At what strain along [0001] under uniaxial stress does ZrMoN2 (P-6m2) reach a density of 8.13 g/cm³, to within 0.01 g/cm³? To find out, we run PET-MAD-S 1.6 calculations in UPET 0.3.1 at several settings. Only the following settings are available for runs: -1.2, 0, +1.2 and +2.4 %.

Running at +1.2 % first, we obtain 8.18 g/cm³. So far the value is too high, and stretching a crystal usually lowers its density. That points to +2.4 % as the next setting, and it gives 8.12 g/cm³. The result falls within the tolerance, which completes the search. Exactly 8.13 g/cm³ would correspond to about +2.20 %, going by interpolation between the runs.